Here the share of Cd replaced by Hg is varied until the lattice parameter c of CdSe (wurtzite) lies within 0.0030 Å of 7.0624 Å. Every run uses PBEsol and the unnamed program. The calculations can be carried out only at the following settings: 0, 25, 50, 75 and 100 %.

We begin at 75 % and obtain 7.0726 Å. This is too high, and a single run cannot tell us which way to go, so a second run is made at 25 %. It gives 7.0391 Å. A straight line through the last two runs reaches the target at about 60 %. The nearest available setting is 50 %, which gives 7.0614 Å. This lies within the tolerance, so we are finished after three runs.